Which of 11 crystals of space group Cm has an effective hole mass of 0.16 mₑ, within 0.02 mₑ? The effective hole mass is computed one candidate at a time with rev-vdW-DF2 in VASP 6.6.1.

Here are the candidates with their band gap, taken from earlier calculations:

| candidate | band gap (eV) |
|---|---|
| Al6Se5S | 1.2 |
| Al4Se3S | 1.2 |
| Ge6Sn2SeS7 | 0.9 |
| Hf2Se3S | 0.4 |
| Ga7InSe8 | 0.5 |
| WMoSeS3 | 0.9 |
| Sb4Te3S3 | 0.5 |
| Sn8Te5S3 | 0.5 |
| In4Se3S | 0.3 |
| Ga4Se3S | 0.8 |
| CdSnI3Br | 1.6 |

Earlier results for crystals of space group Cm show that a larger band gap mostly goes with a larger effective hole mass, which guides the choice here. The first candidate is Ga4Se3S, with an effective hole mass of 0.25 mₑ. Too high. A smaller band gap should help, so Ga7InSe8 (0.5 eV) comes next and yields 0.17 mₑ. It matches 0.16 mₑ, which ends the search after two runs.